Goal: pick, from 11 crystals that contain gallium, a crystal with a minimum direct gap of 0.711 eV within 0.020 eV. The minimum direct gap comes from optB86b-vdW runs in VASP 6.6.1, one candidate at a time. The crystal structures come from an earlier relaxation with PBE+D3(BJ).

The following table gives the mean atomic mass of every candidate.

| candidate | mean atomic mass (u) |
|---|---|
| Ga4Te2SeS (P3m1) | 81 |
| GaInSe2 (P3m1) | 86 |
| GaIn3TeSe3 (Cm) | 97 |
| Ga2TeSe (P-3m1) | 87 |
| Ga8Se7S (P3m1) | 71 |
| Ga8Te3Se3S2 (Cm) | 78 |
| Ga3InSe2S2 (P3m1) | 68 |
| Ga3InSe4 (P3m1) | 80 |
| GaInSeS (P3m1) | 74 |
| GaInSe2 (P6_3mc) | 86 |
| GaInTeSe (Cm) | 98 |

The choice draws on earlier results for crystals that contain gallium: where the mean atomic mass is higher, the minimum direct gap is mostly smaller.

First, GaInTeSe yields 0.229 eV. To raise the value, we pick a crystal with a lower mean atomic mass, Ga8Te3Se3S2 at 78 u. It gives 0.589 eV. Fitting a straight line to the last two points gives a mean atomic mass of roughly 71 u. Of the remaining crystals, Ga8Se7S comes closest at 71 u. It yields 0.723 eV. That result matches the target within the tolerance, and this crystal is the one the search looks for.